Find the pressure that brings the mean nearest-neighbour distance of Zn3Ni2Si (Fd-3m) to 2.395 Å within 0.003 Å. Calculations use MACE-MPA-0 in MACE. Calculations can only be run at the following settings: 0, 3, 6 and 9 GPa.

Run 1 at 3 GPa: 2.401 Å. So far the result is too high, and pressure usually brings the atoms closer together. This points to 9 GPa, where we obtain 2.373 Å.

The results at 3 GPa and 9 GPa bracket the target. At 6 GPa, between them, we obtain 2.386 Å. The search ends without a match. Settings 3 GPa and 6 GPa sit next to each other and bracket 2.395 Å, but both miss the tolerance. Of the two, 3 GPa comes closest with 2.401 Å. Interpolating linearly gives an estimate of about 4.2 GPa for the target.